I looked for the thickness of a film with (11-20) faces at which the electron affinity of InAlN2 (R3m) comes to 4.052 eV, within 0.004 eV, using LAK in VASP. These values rest on structures relaxed with PBEsol. The available settings for runs are 5, 6.6, 8.3 and 9.9 Å, and no others.

The first setting is 6.6 Å. The result is 4.061 eV. Too high. One point does not tell which way to move, so the next run is at 9.9 Å and gives 4.006 eV. With the target between the results at 6.6 Å and 9.9 Å, the next setting is 8.3 Å, giving 4.050 eV. The result is within the tolerance. The search is finished after three runs.